Calculations with PBEsol in GPAW 26.7.0 were made, one candidate at a time, to find which of 14 crystals that contain cerium reached a Fermi velocity of 1.822 ×10⁵ m/s, within 0.100 ×10⁵ m/s.

The table below lists the volume per atom of the candidates, as obtained in earlier calculations.

```
candidate   structure  volume per atom (Å³)
CeMg        CsCl type                26.523
LaCeMg2       Heusler                28.500
CeSb        rock salt                30.556
CeZn2          P6/mmm                18.998
CeHfN2         P4/mmm                13.461
CePt             R-3m                18.887
CeZr             R-3m                23.915
CeHf             R-3m                23.660
CeN         rock salt                15.543
CeTi             R-3m                20.774
CeGa2          P6/mmm                21.281
Ce3Ga      Cu3Au type                23.331
CePt        CsCl type                21.645
CeTe        CsCl type                27.285
```

In selecting candidates, I relied on the trend found earlier for crystals that contain cerium: those with a larger volume per atom mostly showed a lower Fermi velocity.

The first candidate was CeTi, whose Fermi velocity came out as 2.370 ×10⁵ m/s. The result was too high. A candidate with a larger volume per atom was therefore chosen, Ce3Ga at 23.331 Å³, and it gave 1.361 ×10⁵ m/s. The last two results, joined by a straight line, pointed to a volume per atom of about 22.163 Å³. The nearest remaining candidate, CePt (CsCl type) with 21.645 Å³, gave 1.804 ×10⁵ m/s. The search therefore ended with this crystal, which came within the tolerance of the target.